This search looks among 9 crystals of two elements for a density of 5.6 g/cm³, within 0.2 g/cm³, calculating one candidate at a time with PBE in CP2K. The table lists the mean atomic mass of each candidate, which is already known.

| candidate | structure | mean atomic mass (u) |
|---|---|---|
| WSi2 | P6/mmm | 80.0 |
| RuSi2 | fluorite | 52.4 |
| ZrAl2 | P6/mmm | 48.4 |
| Li2Pd | P6/mmm | 40.1 |
| BAs | wurtzite | 42.9 |
| MnAl | P4/mmm | 41.0 |
| MnTe | rock salt | 91.3 |
| PtMo | Pmma | 145.5 |
| Ti3Zn | Cu3Au type | 52.2 |

In earlier results for crystals of two elements, crystals with a higher mean atomic mass mostly show a higher density, and the candidates are chosen accordingly.

For the first candidate, MnAl, the result is 5.0 g/cm³.

Too low. Next comes BAs, whose mean atomic mass is higher at 42.9 u, and it gives 5.1 g/cm³.

ZrAl2 follows, as its mean atomic mass of 48.4 u is higher and the last result was too low. The result is 4.4 g/cm³.

The result for ZrAl2 moved away from the target, against the rule of thumb, so mean atomic mass is not all that counts. The search goes on. Since the result is too low, RuSi2 is chosen for its higher mean atomic mass (52.4 u). It gives 5.7 g/cm³.

The search is complete, since this crystal's result is within the tolerance.